At which biaxial strain in the (010) plane does the density of Si2GeN4 (P2_1/m) reach 3.91 g/cm³, within 0.01 g/cm³? This section answers the question with PET-OMat-S calculations in UPET. Calculations are available only at -1, -0.5, 0, +0.5 and +1 %.

The first run, at +1 %, gives 3.82 g/cm³. So far the value is too low. It is known that stretching a crystal usually lowers its density. The next run accordingly used +0.5 % and obtained 3.85 g/cm³. A linear estimate from the last two runs places the target near -0.50 %. The closest setting that can be used is -0.5 %, and it yields 3.91 g/cm³. This satisfies the tolerance around the target 3.91 g/cm³, and the search concludes after three runs.